## A target transverse speed of sound among crystals of space group Cm

Which of 9 crystals of space group Cm has a transverse speed of sound of 1.55 km/s, within 0.06 km/s, is determined by calculating the transverse speed of sound for one candidate at a time with SevenNet-l3i5 in SevenNet 0.13.0. Earlier calculations give the mean nearest-neighbour distance of every candidate, as listed in the following table.

```
candidate     mean nearest-neighbour distance (Å)
Zn2Cd2SeS3                                 2.4302
Mg2TiSn3O10                                2.0012
W3Si5Ge                                    2.6236
Bi2TeC                                     2.6589
Cd4TeSeS2                                  2.6280
Zn4TeSeS2                                  2.4281
Hg4TeSeS2                                  2.6474
Ga2In3Sb3As2                               2.6502
Ni2Pt3Ir5                                  2.6478
```

Earlier results for crystals of space group Cm show that those with a larger mean nearest-neighbour distance mostly have a lower transverse speed of sound. For crystals of space group Cm, this is used to guide the choice.

1. The first candidate is W3Si5Ge, with a calculated transverse speed of sound of 3.09 km/s.
2. With the result too high, Bi2TeC is calculated next, as its mean nearest-neighbour distance of 2.6589 Å is larger. The value obtained is 1.58 km/s.

This is the crystal that was looked for. The search is concluded after two runs.